**Crystals of four elements: finding a match for a target volume per atom**

Here we have 9 crystals of four elements, and we want the one whose volume per atom is 33.39 Å³, within 0.70 Å³. We'll compute volume per atom candidate by candidate with r2SCAN in the unnamed code. Here's the mean atomic mass of each candidate, which we already know:

\begin{tabular}{lrr}
\hline
candidate & structure & mean atomic mass (u) \\
\hline
Ta2NbMoC3 & Pm & 83.8 \\
Na3LiCu4O4 & Imm2 & 32.8 \\
CuAuRe2O8 & I-4 & 63.4 \\
Al4GaB7N12 & P3m1 & 17.6 \\
ZnAlPSe & R3m & 50.6 \\
Ti2VC2N & I4mm & 30.8 \\
Cd6TeSeS4 & C222 & 84.1 \\
GaInAg2S4 & I-4 & 66.1 \\
AlCd2AgTe4 & Pmm2 & 108.8 \\
\hline
\end{tabular}

Earlier results for crystals of four elements show that those with a higher mean atomic mass mostly have a larger volume per atom. We can use that to guide the choice.

Our first calculation is for Ti2VC2N, and it gives 9.50 Å³. Too low. Next is AlCd2AgTe4, whose mean atomic mass is higher at 108.8 u, and it gives 33.22 Å³. This one meets the target of 33.39 Å³ within the tolerance, which makes it the crystal we were after.